**Screening crystals that contain tin for a target Young's modulus**

Which of 12 crystals that contain tin has a Young's modulus of 50.9 GPa, within 6.0 GPa? We calculate the Young's modulus one candidate at a time with PET-OMat-S in UPET.

Previously calculated mean nearest-neighbour distances of the candidates are given below.

```
candidate,mean nearest-neighbour distance (Å)
PtSn3Se2S6 (R-3m),2.5131
In4CuAuSn4 (C2),2.8021
Li4NiHg2Sn (R3m),2.6549
Mg2ZrSnS6 (R3),2.5427
AuPd5Sn6 (P-3m1),2.7770
ZnSn3S4 (Pm-3m),2.8503
CsRb3Au7Sn2 (R3m),2.9825
Mg2Sn (antifluorite),2.9467
TiGeSnC (P3m1),2.2016
ScMn6Si3Sn3 (P-6m2),2.5867
Mn6SnBi (P-6m2),2.4545
Ni3Au2Sn2 (C2/m),2.5827
```

Among crystals that contain tin, a larger mean nearest-neighbour distance has mostly gone with a lower Young's modulus in earlier results, and this guides the search.

CsRb3Au7Sn2 is tried first, with a Young's modulus of 27.9 GPa. To raise the result, the next candidate has a smaller mean nearest-neighbour distance: ZnSn3S4 at 2.8503 Å, yielding 67.4 GPa. Linear estimation suggests a mean nearest-neighbour distance of about 2.9055 Å. Among those left, Mg2Sn (2.9467 Å) is closest, with a result of 47.6 GPa. This crystal meets the target of 50.9 GPa, ending the search after three runs.